### Adjusting share of Zn replaced by Cd to reach a target band gap in MgZn2O3 (P3m1)

This search looks for the share of Zn replaced by Cd that brings the band gap of MgZn2O3 (P3m1) to 2.330 eV within 0.060 eV. All runs use HSE06 in the unnamed plane-wave code. Relaxation of the structures had been done with r2SCAN before this step. At present, the calculations can be carried out at 0, 25, 50, 75 and 100 % only.

Starting at 75 %, the calculation gives 1.821 eV. As the value is below the target and the direction is not yet known, a run at 50 % follows. The result is 2.153 eV.

From the last two runs, a straight line puts the target at about 37 %. Closest to that is 25 %, with a result of 2.461 eV. The search ends without a setting that meets the tolerance. Results for the neighbouring settings 25 % and 50 % bracket 2.330 eV, yet both miss it. Closest is 25 %, with 2.461 eV, and linear interpolation places the target near 36 %.

The table below lists every run described above, in the order in which it was made.

| share replaced (%) | band gap (eV) |
|---|---|
| 75 | 1.821 |
| 50 | 2.153 |
| 25 | 2.461 |